Calculations with r2SCAN in GPAW are used to find the biaxial strain in its plane at which the mean nearest-neighbour distance of SnS2 (single layer) comes to 2.549 Å, within 0.002 Å. Only the settings -2.4, -1.2, 0, +1.2 and +2.4 % are available for runs.

Starting at 0 %, the calculation gives 2.573 Å.
It is known that stretching a crystal usually moves its atoms apart. As the value obtained so far is too high, the search moves to -1.2 %, and the result there is 2.561 Å.
A straight line through the last two runs reaches the target at about -2.4 %. The nearest available setting is -2.4 %, which gives 2.549 Å.
This is within the tolerance of the target, so the search ends after three runs.